In this exercise, the maximum zone-centre phonon frequency without LO shift of 14 crystals of space group P4mm that contain germanium is calculated candidate by candidate with PET-MAD-S 1.6 in UPET 0.3.1, until one is found at 349.3 cm⁻¹ within 8.0 cm⁻¹.

Earlier calculations provide the bulk modulus for every candidate. These values are collected below.

| candidate | bulk modulus (GPa) |
|---|---|
| Zr2Ge2PI | 45.9 |
| YPd3Ge | 115.9 |
| NbWSi2Ge2 | 165.7 |
| Zr2Ge2PCl | 111.5 |
| Nb2Mo2Si7Ge | 169.3 |
| Nb2Ge2BiSb | 109.5 |
| BaPd2GeP | 71.9 |
| TaWSi2Ge2 | 167.5 |
| WMoSi2Ge2 | 182.7 |
| TiWGe2 | 149.6 |
| LaYPt4Ge4 | 121.2 |
| W2Si3Ge | 191.3 |
| Mo2Si3Ge | 182.0 |
| Ta2Mo2Si7Ge | 171.6 |

Earlier results for crystals of space group P4mm that contain germanium show that those with a higher bulk modulus mostly have a higher maximum zone-centre phonon frequency without LO shift as well. This guides the choice of the next candidate.

The first calculation, for LaYPt4Ge4, yields a maximum zone-centre phonon frequency without LO shift of 240.8 cm⁻¹.

As the result is too low, we proceed to WMoSi2Ge2, whose bulk modulus of 182.7 GPa is higher. The calculation gives 375.7 cm⁻¹.

Joining the last two results by a straight line, we expect the target at a bulk modulus of roughly 170.7 GPa. Among the candidates left, Ta2Mo2Si7Ge (171.6 GPa) is nearest, and its result is 407.0 cm⁻¹.

The rule of thumb fails for Ta2Mo2Si7Ge, whose result lies further from the target. Other factors besides the bulk modulus must play a part. We continue the search. As the result is too high, we proceed to TiWGe2, whose bulk modulus of 149.6 GPa is lower. The calculation gives 346.1 cm⁻¹.

The result matches the target of 349.3 cm⁻¹ within the tolerance, so this is the crystal we were looking for.